The task is to find the strain along [001] under uniaxial stress at which the mean nearest-neighbour distance of Zr4HfN5 (I4/m) reaches 2.274 Å, within 0.001 Å. We answer this with PET-MAD-S 1.6 calculations in UPET. Only the settings -1.5, -1, -0.5 and 0 % can be used for runs.

A first run at −0.5 % yields 2.269 Å.

So far the result is too low, and stretching a crystal usually moves its atoms apart. The search therefore moves to 0 %, on the side that corrects this, and obtains 2.274 Å.

This meets the target within the tolerance, and the search is complete after two runs.